Goal: find, among 13 crystals of four elements, a crystal whose effective hole mass is 2.2 mₑ give or take 0.1 mₑ. Method: HLE17, code: VASP 6.6.1, one crystal per run. Keep in mind that the geometries were taken from an r2SCAN relaxation done beforehand. The table below lists the band gap of each candidate, taken from earlier calculations.

```
candidate           band gap (eV)
Al2GaAs2P (I-4m2)            1.96
Al2GaSbAs2 (I-4m2)           1.14
Al3B2As3P2 (R3m)             0.90
AgAu3Bi4O8 (Imm2)            2.15
Na2GaInS4 (I-4)              3.05
Li2GaInS4 (I-4)              3.35
Al3In2As3P2 (R3m)            1.18
Al2GaBiAs2 (I-4m2)           0.38
Mg2GaCuSe4 (I-42m)           1.82
YScNb2O8 (I-4)               3.56
K2GaInS4 (I-4)               2.89
ZnBeSn2As4 (I-42m)           0.43
AlInAsP (P3m1)               1.11
```

Earlier results for crystals of four elements show that those with a larger band gap mostly have a larger effective hole mass. We use this to guide the choice among the candidates. The first candidate is ZnBeSn2As4. Its effective hole mass comes out as 0.1 mₑ. Since we fell short, we look for a larger band gap. YScNb2O8, at 3.56 eV, gives 2.2 mₑ. That meets the target of 2.2 mₑ within the tolerance, and the search stops here.